# Selecting crystals that contain titanium by their formation energy

We sought the crystal among 12 crystals that contain titanium whose formation energy is −1.164 eV/atom, within 0.090 eV/atom. The formation energy was calculated for one candidate at a time with PBE in VASP.

Earlier calculations provide the mean nearest-neighbour distance for every candidate. These values are given in the following table.

| candidate | mean nearest-neighbour distance (Å) |
|---|---|
| TiMo3N4 (P-3m1) | 2.16 |
| BaHfTiSnO6 (F-43m) | 2.18 |
| Ti2NbPt (Heusler) | 2.75 |
| Ti2Si3Ge (C2) | 2.57 |
| Ti2Pt2SiGe (Pmn2_1) | 2.51 |
| CaTiSO2 (P4/mmm) | 2.21 |
| Ba2ZrTiSe6 (Pmm2) | 2.73 |
| Ti2CuS4 (spinel) | 2.31 |
| Zr2HfTiO8 (P-42m) | 2.01 |
| ZrTi2VC2N2 (P2/m) | 2.14 |
| TiVW (Imma) | 2.70 |
| TiMoN2 (P4/mmm) | 2.14 |

The search is guided by a trend seen in earlier results for crystals that contain titanium. In these, a larger mean nearest-neighbour distance is mostly accompanied by a higher formation energy.

For the first candidate, Ti2NbPt, the formation energy came out as −0.532 eV/atom.

To lower the result, the next candidate needed a smaller mean nearest-neighbour distance. Ti2Si3Ge, with 2.57 Å, gave −0.501 eV/atom.

Ti2Si3Ge did not follow the rule of thumb, since its result lay further from the target. The mean nearest-neighbour distance is thus only a partial guide. With the result above the target, we turned to Ti2CuS4, whose mean nearest-neighbour distance of 2.31 Å is smaller. It yielded −1.162 eV/atom.

It is therefore the crystal that was looked for. The search required three runs.